Our target is a band gap of 1.164 eV for Ga2TeSe (P3m1), within 0.050 eV, and the setting to vary is the number of layers. Each run is an HSE06@PBE calculation in GPAW. Before any of these values were calculated, the structures were relaxed using PBE+D3(BJ). The choice is limited, as the calculations can be carried out only at 1, 2, 3 and 4 layers.

Starting at 2 layers, we obtain 1.598 eV.

The result lies above the target. To learn which way to move, we need a second point, so the next run is at 4 layers. It comes out at 0.901 eV.

Because the target falls between the results for 2 layers and 4 layers, the next setting is 3 layers, which lies between them. It gives 1.149 eV.

Close enough to the target of 1.164 eV, that result ends the search.